## Target formation energy among crystals that contain aluminium

Which of 10 crystals that contain aluminium has a formation energy of −0.7538 eV/atom, within 0.0200 eV/atom? Candidates were calculated one at a time with PBE in VASP. Earlier calculations had already given the mean nearest-neighbour distance of every candidate. These values are listed below.

| candidate | structure | mean nearest-neighbour distance (Å) |
|---|---|---|
| Al2CoRu | Heusler | 2.5414 |
| AlIn2As2P | I-4m2 | 2.5422 |
| TiAl2Rh | I4/mmm | 2.6834 |
| Sc2AlGa3N6 | Cm | 2.0079 |
| Mn2Al6Cu3Re | C2/m | 2.5764 |
| AlNi2Sb | Pmn2_1 | 2.4819 |
| K2ZrAlBO6 | R3m | 1.8291 |
| TiAlNiRh | P4mm | 2.5822 |
| Al2NiMo | Heusler | 2.6138 |
| AlGaSe3 | C2/m | 2.4672 |

Among crystals that contain aluminium, earlier results had shown that the formation energy was mostly higher where the mean nearest-neighbour distance was larger. The candidates were picked with this in mind.

The first candidate was AlIn2As2P, with a formation energy of −0.3092 eV/atom. This was too high, so a crystal with a smaller mean nearest-neighbour distance came next: AlNi2Sb, whose mean nearest-neighbour distance was 2.4819 Å. It gave −0.3240 eV/atom. The value was above the target. A smaller mean nearest-neighbour distance was needed, and AlGaSe3, at 2.4672 Å, gave −0.6375 eV/atom. The result was too high. Next came Sc2AlGa3N6, with a smaller mean nearest-neighbour distance of 2.0079 Å, which gave −0.7662 eV/atom. This crystal met the target within the tolerance, so the search ended here.